We ask which of 12 crystals of space group P4/mmm has a formation energy of -2.34 eV/atom, within 0.10 eV/atom, and calculate the formation energy one candidate at a time with AM05 in SIESTA 5.4.2. From earlier calculations, the mean nearest-neighbour distance of each candidate is known:

| candidate | mean nearest-neighbour distance (Å) |
|---|---|
| SrGaNO2 | 2.128 |
| BaSr2Sn3O9 | 2.220 |
| LiInO | 2.165 |
| NaSc2HgTe4 | 2.985 |
| SrCuO2 | 2.116 |
| BaCaSn2O6 | 2.217 |
| BaSr2Hf3O9 | 2.223 |
| La6InHgC2 | 2.790 |
| Sr2ZrTiO6 | 2.139 |
| Mg3ZnO4 | 2.114 |
| CaSnPb2 | 3.425 |
| MgZr2As3Cl | 2.635 |

Earlier work on crystals of space group P4/mmm shows the formation energy mostly rising together with the mean nearest-neighbour distance, so candidates with a larger mean nearest-neighbour distance are expected to have a higher formation energy.

Our first calculation, on LiInO, returns -1.15 eV/atom.

The result exceeds the target. We therefore pick Mg3ZnO4, whose mean nearest-neighbour distance is smaller at 2.114 Å, and obtain -2.41 eV/atom.

The search therefore ends with this crystal after two runs.